Finding the biaxial strain in the (001) plane that gives GaIn3P4 (P-4m2) a target strain normal to the plane

We look for the biaxial strain in the (001) plane that brings the strain normal to the plane of GaIn3P4 (P-4m2) to 1.20 %, with a tolerance of 0.20 %. Each run uses PBE in VASP. Only the settings -1.6, -0.8, +0.8 and +1.6 % are available for runs.

A first calculation at −0.8 % gives 0.79 %. So far the result is too low. We know that a crystal that is stretched in a plane usually gets thinner across it. This tells us which side to search, and the next run uses −1.6 %, which gives 1.58 %. No setting reaches the target of 1.20 %. The neighbouring settings −1.6 % and −0.8 % give results on either side of it, but neither lies within the tolerance. The closer one is −1.6 %, with 1.58 %. A straight line between the two results crosses the target at about −1.22 %.